For 10 crystals of space group P-6m2, a mean nearest-neighbour distance of 2.5677 Å is sought, within 0.0200 Å. One candidate at a time is calculated, using SevenNet-l3i5 in SevenNet 0.13.0. The mean atomic mass of each candidate is available beforehand. It is shown here.

```
candidate   mean atomic mass (u)
HfTiSbP                     94.8
VCu2BrN2                    47.7
LuYIr6B3C                  121.8
Sc2AlInO6                   32.8
NaSrCO3F                    27.1
NbMnFe4                     61.9
Hf2Ta3NbN6                  89.7
TiPd4Ge                     91.0
Co5Pd                       66.8
Sc2NiGeN4                   34.7
```

Among crystals of space group P-6m2, a higher mean atomic mass has mostly been found together with a larger mean nearest-neighbour distance. The choice of candidates is guided by this.

1. The search begins with Sc2NiGeN4. It gives 1.9876 Å.
2. The result is too low. A higher mean atomic mass is therefore sought. HfTiSbP is chosen (94.8 u), and it gives 2.6035 Å.
3. By a linear estimate, a mean atomic mass of about 91.3 u is needed. The closest remaining candidate is TiPd4Ge (91.0 u). The result is 2.5915 Å.
4. This is too high. So a crystal with a lower mean atomic mass is taken next: Hf2Ta3NbN6, with 89.7 u. It gives 2.2227 Å.

Among the untried candidates, none has a mean atomic mass between 89.7 u and 91.0 u. This interval is where the wanted crystal is expected, given the results so far and the search rule. The search is therefore ended without a hit. The closest value was 2.5915 Å, for TiPd4Ge.